Search for the share of K replaced by Rb that brings the effective electron mass of KNbO3 (R3m) to 0.821 mₑ, within 0.020 mₑ, using HSE06 calculations in the unnamed plane-wave code. Only 0, 33.3, 66.7 and 100 % can be run, and nothing else is available.

Starting at 33.3 % gives 0.925 mₑ. Result above target, direction not yet known. A further run at 100 % gives 1.257 mₑ. From a linear estimate the target lies at about 12 %. The run at 0 %, as near as is available, gives 0.817 mₑ. This is close enough to 0.821 mₑ, so the search ends here, after three runs.

Summary of the runs above, earliest first.

```
share replaced (%)	electron mass (mₑ)
33.3	0.925
100	1.257
0	0.817
```